## Screening films with (100) faces that contain carbon for a given band gap

We search 13 films with (100) faces that contain carbon for a band gap of 0.595 eV, allowing 0.030 eV. The band gap of each candidate is computed separately with PBE in GPAW 26.7.0. Earlier calculations already provide the mean nearest-neighbour distance for every candidate, listed here.

| candidate | crystal structure | film | mean nearest-neighbour distance (Å) |
|---|---|---|---|
| CaSc2CO2(100) | I4/mmm | 5.9 Å | 2.1634 |
| Si3C(100) | Fmm2 | 6.8 Å | 1.8793 |
| CaPbB4C4(100) | I422 | 5.4 Å | 1.6824 |
| Hf2VC3(100) | C2/m | 20.3 Å | 2.1701 |
| Si2C(100) | Imm2 | 6.5 Å | 1.9224 |
| Si2Ge2SnC(100) | Imm2 | 7.7 Å | 2.0983 |
| CO2(100) | P4_12_12 | 4.1 Å | 1.2459 |
| WMoC2(100) | Imm2 | 4.4 Å | 2.0829 |
| Si2PbC3(100) | Imm2 | 6.5 Å | 1.8961 |
| Nb2TeC(100) | Imm2 | 8.0 Å | 2.3070 |
| Si2GeSnC2(100) | I-4m2 | 7.0 Å | 2.0248 |
| Si2GeC(100) | Pmn2_1 | 8.6 Å | 2.0069 |
| Si3Ge2C(100) | Imm2 | 3.6 Å | 1.9995 |

In earlier results for films with (100) faces that contain carbon, the mean nearest-neighbour distance and the band gap mostly moved in opposite directions, with a larger mean nearest-neighbour distance matching a smaller band gap. This informs which candidate comes next.

We begin with CaPbB4C4(100), which gives 0.747 eV. To bring the value down, the next candidate has a larger mean nearest-neighbour distance. This is Si3C(100) at 1.8793 Å, giving 0.594 eV. The result is close enough to 0.595 eV, and this crystal completes the search.